Searching sheets that contain tellurium for a crystal with the wanted work function

The question is which of 10 sheets that contain tellurium has a work function of 4.75 eV, within 0.03 eV. I calculate the work function with PBE+D3(BJ) in Quantum ESPRESSO, one candidate at a time.

The table below lists the mean nearest-neighbour distance of each candidate from earlier calculations.

| candidate | form | mean nearest-neighbour distance (Å) |
|---|---|---|
| CuTe | 3 layers | 2.59 |
| SnTe2 | turned 180°, Te over Te | 2.95 |
| LaTe3 | 2 layers | 3.17 |
| Ge2P2Te | 2 layers | 2.43 |
| In2Te3 | 2 layers | 2.93 |
| In3Te4 | 2 layers | 2.94 |
| InSbTe3 | single layer | 2.97 |
| SiTe2 | 5 layers | 2.71 |
| B2TeS2 | parallel, S over S | 2.05 |
| As2TeC2 | 2 layers | 2.08 |

Among sheets that contain tellurium, a larger mean nearest-neighbour distance mostly goes with a larger work function, according to earlier results. That guides which candidate I try.

CuTe goes first, at 4.41 eV. The result falls short, so a crystal with a larger mean nearest-neighbour distance comes next. For In2Te3 (2.93 Å) I get 5.18 eV. A straight line through the last two results puts the target at a mean nearest-neighbour distance of about 2.74 Å. Of the crystals left, SiTe2 comes nearest (2.71 Å), and it gives 4.73 eV. This meets the target 4.75 eV within the tolerance, and the search ends with this crystal.